Here the mean nearest-neighbour distance of MgZn3S4 (Pmm2) should come out at 2.336 Å, within 0.001 Å. The unknown is the biaxial strain in the (001) plane. We search for it with LDA runs in SIESTA 5.4.2. Bear in mind that the runs are limited to 0, +1, +2 and +3 %.

We start at 0 %. The result is 2.327 Å. So far the value is too low. Since stretching a crystal usually moves its atoms apart, the search moves to +2 %. The result is 2.336 Å. This is within the tolerance, so the search ends.